## Searching crystals of space group R3 for a wanted band gap

Here it is shown how one of 10 crystals of space group R3 can be found with a band gap within 0.1 eV of 4.8 eV. Each calculation is made with rev-vdW-DF2 in CP2K and covers a single candidate. The structures were not relaxed in these calculations. They had already been relaxed with PBEsol.

The following table lists the mean atomic mass of each candidate, which is already known.

```
candidate,mean atomic mass (u)
LuAlGa2S6,53
ScAlGaInO6,35
Al4NiPt3,94
InAu4Bi,185
Li4TaNb2BiO12,40
Li2WGeSe6,74
NaLiNb2O6,31
Al3GaO6,25
Li2WGeS6,46
Li2WGeTe6,104
```

In earlier results for crystals of space group R3, crystals with a higher mean atomic mass mostly showed a smaller band gap. Candidates are therefore picked with this trend in mind.

To begin with, the band gap of Li4TaNb2BiO12 is calculated. It is 2.0 eV.

The value is too low. The next candidate is therefore Al3GaO6, whose mean atomic mass of 25 u is lower, and 4.8 eV is found for it.

This crystal is therefore the one that was looked for, and the search is complete.